Looking for the pressure that puts the band gap of WMoTe3Se (P3m1) at 0.54 eV to within 0.01 eV, using PBEsol calculations in FLEUR MaX-R8.1. The crystal structures were relaxed beforehand with rev-vdW-DF2. The available settings are limited to 0, 1, 2 and 3 GPa, and the answer must be sought among these.

We started at 2 GPa and got 0.48 eV. Below target. A second run at 1 GPa should show the direction. It gives 0.54 eV. Close enough to 0.54 eV, so we're done.